### Setting the share of Ge replaced by C to obtain a given density for GeSn (zinc blende)

Using PET-OMAD-S in UPET, we determine the share of Ge replaced by C at which GeSn (zinc blende) attains a density of 5.55 g/cm³, to within 0.06 g/cm³. We compute this quantity only at 0, 25, 50, 75 and 100 %.

The first run, at 25 %, gives 5.88 g/cm³. This lies above the target, and one point cannot show how the value changes, so a second run follows at 75 %. It gives 6.47 g/cm³. Going to the other side, to 0 %, gives 5.57 g/cm³, as the previous step moved the wrong way. This run satisfies the tolerance and completes the search.